Which of 11 crystals of space group P4/mmm that contain platinum reaches a density of 14.9 g/cm³, within 0.3 g/cm³? To answer this, the density is calculated with PBE in the unnamed code, one candidate after another. The mean atomic mass of each candidate is already known and is listed in the table below.

\begin{tabular}{lr}
\hline
candidate & mean atomic mass (u) \\
\hline
TlPtN & 138 \\
FePt & 125 \\
MnPt & 125 \\
PtGe3 & 103 \\
Al4NiPt3 & 94 \\
PdPtSe2 & 115 \\
PtReB & 131 \\
PdPt2 & 166 \\
PtB & 103 \\
PtWS4 & 85 \\
Pt & 195 \\
\hline
\end{tabular}

For crystals of space group P4/mmm that contain platinum, earlier results indicate that a higher mean atomic mass mostly comes with a higher density. This relation is used to direct the search.

1. For the first candidate, PtB, the result is 12.9 g/cm³.
2. With the value too low, the next choice is FePt, which has a higher mean atomic mass of 125 u and gives 14.8 g/cm³.

This crystal is therefore the one that was sought, and the search ends here.